Finding the biaxial strain in the (001) plane that gives CoNiSi4 (P4/mmm) a target density

At what biaxial strain in the (001) plane does the density of CoNiSi4 (P4/mmm) come to 5.073 g/cm³, within 0.006 g/cm³? To find out, we ran PBEsol calculations in VASP at several settings. The settings open to us are -1, 0, +1 and +2 %, and no runs are possible in between.

The search begins at +2 %, where the value is 4.948 g/cm³. Our current value is too low. Physics points the way here: stretching a crystal usually lowers its density. Following that, we moved to 0 % and obtained 5.032 g/cm³. From a straight line through the previous two points, the target should lie at roughly -1.0 %. Running at the nearest setting, -1 %, gives 5.071 g/cm³. That is close enough to the target of 5.073 g/cm³, and no further runs are needed.